Biaxial strain in the (001) plane as a means of adjusting the maximum atomic spin moment of MnSi (P2_13)

We searched for the biaxial strain in the (001) plane at which the maximum atomic spin moment of MnSi (P2_13) equals 0.63 μB to within 0.01 μB. All runs used LDA as implemented in VASP 6.6.1. Before these calculations, the structures were relaxed with PBEsol, which is a different method. Calculations are available only at -2.25, -1.5, -0.75 and 0 %.

The initial run at −2.25 % resulted in 0.50 μB. The search began at an extreme setting. That run gave a value below the target. All remaining candidates therefore lie on one side. The next run, at −1.5 %, gives 0.63 μB. This lies within the tolerance of the target value. No further runs are needed.